The task is to find the strain along [001] under uniaxial stress at which C (diamond) has a minimum direct gap of 6.508 eV, within 0.040 eV. Calculations with GLLB-SC, run in GPAW, provide the answer. Before these calculations, the crystal structures were relaxed with PBEsol. The available runs cover -3, -2, -1 and 0 % and nothing in between.

The first run, at 0 %, gives 7.029 eV.

The search began at one boundary of the settings, where the value proved too high. Moving to the only side left, it tries -2 % and finds 6.485 eV. With the target reached within the tolerance, no further runs are needed. In total the search took two runs.